For LaYAl2O6 (P4/mmm), where does the density hit 6.00 g/cm³, to within 0.01 g/cm³, as we vary the pressure? We find out with PBE in GPAW. Keep in mind, though, that runs are possible at 0, 2.5, 5 and 7.5 GPa and nowhere in between.

Our opening run at 2.5 GPa yields 5.93 g/cm³.
What we have so far is too low. Physics helps here: pressure raises the density. Following that, the next setting is 5 GPa, and it gives 6.00 g/cm³.
That is within the tolerance of the target, so the search stops here.